Which of the films that contain silicon has the wanted surface energy

Which of 14 films that contain silicon has a surface energy of 2.026 J/m², within 0.060 J/m²? We calculated the surface energy one candidate at a time with PBEsol in VASP. Earlier calculations give the mean nearest-neighbour distance of each candidate, listed below.

```
candidate	crystal structure	film	mean nearest-neighbour distance (Å)
Sc2TiSiO7(010)	Cm	13.0 Å	1.7765
HfTiSi2(010)	P2_1/m	3.7 Å	2.5232
IrSi(100)	Pnma	8.3 Å	2.3816
SiC2(11-20)	P-3m1	7.3 Å	1.5952
HfTa2Si6(001)	C222	6.6 Å	2.5782
MgSiN2(10-10)	R-3m	4.9 Å	1.7574
TiSiGe(010)	Fdd2	8.6 Å	2.5618
SnSiO4(010)	P2_12_12	7.4 Å	1.7524
SiC7(11-20)	P3m1	5.3 Å	1.4349
NiPdSi(10-10)	P-62m	21.1 Å	2.3409
ZrPtSi(001)	Pnma	15.1 Å	2.5563
SiGeO4(010)	Cmmm	12.3 Å	1.7973
WMoSi4(010)	Cmmm	11.7 Å	2.5481
Ni2PtSi4(11-20)	R-3m	9.2 Å	2.2828
```

For films that contain silicon, earlier results show a higher surface energy mostly where the mean nearest-neighbour distance is larger, so this trend guides the search. A first calculation for Ni2PtSi4(11-20) yields a surface energy of 1.715 J/m². Since the result is too low, we chose WMoSi4(010), whose mean nearest-neighbour distance is larger at 2.5481 Å, and obtained 2.729 J/m². Joining the last two results by a straight line suggests a mean nearest-neighbour distance of roughly 2.3642 Å. The closest remaining candidate is IrSi(100), at 2.3816 Å, which yields 2.849 J/m². The result for IrSi(100) moved away from the target, against the rule of thumb, so the mean nearest-neighbour distance is clearly not all that counts. We continued the search nonetheless. Since the result is too high, we chose NiPdSi(10-10), whose mean nearest-neighbour distance is smaller at 2.3409 Å, and obtained 2.053 J/m². The result falls within the tolerance, so this is the crystal the search was looking for.